Target: an electron affinity of 3.64 eV, within 0.05 eV. Candidates: 10 films that contain arsenic. Each is calculated in turn with HSE06 in VASP. The crystal structures come from an earlier relaxation with PBEsol. Band gap for each candidate, from earlier calculations:

```
candidate,crystal structure,film,band gap (eV)
AlGaSbAs(11-20),R3m,6.3 Å,0.6
LiMgAs(100),P4/nmm,7.9 Å,0.7
Al2InAsP2(100),Imm2,8.0 Å,2.0
CdSnAs2(110),I-42d,4.3 Å,1.7
Al2SbAs(11-20),R3m,12.6 Å,1.3
CaCdAsBr(11-20),P-6m2,4.8 Å,2.7
AlIn2As3(100),Imm2,8.4 Å,1.8
Ga3Sb2As(100),I-4m2,8.5 Å,1.1
GaInAsP(11-20),R3m,8.1 Å,1.9
RhAsTe(001),P2_13,6.2 Å,0.8
```

For films that contain arsenic, earlier results indicate that the electron affinity is mostly smaller where the band gap is larger. The search uses this to decide which candidate to try.

The search starts with Ga3Sb2As(100). The result is 3.81 eV. Too high, so the search moves to a larger band gap. Al2SbAs(11-20) has 1.3 eV and gives 4.10 eV. The result for Al2SbAs(11-20) moved away from the target, against the rule of thumb. So the band gap is not all that counts. The search goes on. As the value exceeds the target, a candidate with a larger band gap is chosen, namely AlIn2As3(100) (1.8 eV), which yields 3.63 eV. This crystal meets the target. Done.